## In-plane stress of Al2GaAs3 (P3m1) as a function of biaxial strain in the (11-20) plane

We want the biaxial strain in the (11-20) plane at which Al2GaAs3 (P3m1) has an in-plane stress of -1.82 GPa, with a tolerance of 0.30 GPa. Each run is an r2SCAN calculation in VASP. Only the following settings can be used in a run: -2, -1, +1 and +2 %.

Starting at +2 %, the calculation gives 3.11 GPa. The next run uses +1 % and gives 1.60 GPa. This choice follows from two facts: the value so far is too high, and more stretching needs more tensile stress. A linear estimate from the last two runs puts the target near -1.3 %. We use the closest available setting, -1 %. It gives -1.67 GPa. This lies within the tolerance around the target, and the search is complete after three runs.